## Finding the biaxial strain in the (111) plane that gives CoSi (CsCl type) a chosen mean nearest-neighbour distance

Target: a mean nearest-neighbour distance of 2.3657 Å ± 0.0030 Å for CoSi (CsCl type). Setting varied: biaxial strain in the (111) plane. Method: PET-OMat-S, run in UPET. Only the settings 0, +1.2, +2.4 and +3.6 % are available for runs.

At +3.6 % the first run gives 2.3477 Å.

The value from the first run, taken at an end of the range, is too low. This leaves the settings on one side only, and +1.2 % comes next, giving 2.3863 Å.

Drawing a straight line through the last two results puts the target near +2.5 %. The run at +2.4 %, the nearest setting, gives 2.3652 Å.

The target 2.3657 Å is met within the tolerance, and the search ends.